Out of 12 crystals of space group P-6m2 that contain oxygen we seek one whose bulk modulus is 102 GPa to within 3 GPa, computing the bulk modulus for one candidate at a time with MACE-MPA-0 in MACE.

The mean nearest-neighbour distance of each candidate is known from earlier calculations and is listed in the table below.

\begin{tabular}{lr}
\hline
candidate & mean nearest-neighbour distance (Å) \\
\hline
Y2MnCrO6 & 2.0250 \\
GaInCu2O4 & 1.9264 \\
Y4P2O3 & 2.4405 \\
LiScO2 & 2.0649 \\
CaZnO2 & 2.1797 \\
Y2Te2O & 2.7365 \\
ScAlGa2O6 & 1.9712 \\
Lu2ScAlO6 & 2.0096 \\
BaCaO2 & 2.5736 \\
In2CdGeO6 & 2.0149 \\
In2CO & 2.2747 \\
ZnCdO2 & 2.1670 \\
\hline
\end{tabular}

Earlier results for crystals of space group P-6m2 that contain oxygen show that those with a larger mean nearest-neighbour distance mostly have a lower bulk modulus. This guides the choice of the next candidate. Starting with BaCaO2, the calculated bulk modulus is 80 GPa. The result lies below the target, which points to a smaller mean nearest-neighbour distance. The next candidate is Y4P2O3, with 2.4405 Å, and it gives 105 GPa. This crystal is the one that was looked for, so the search ends here.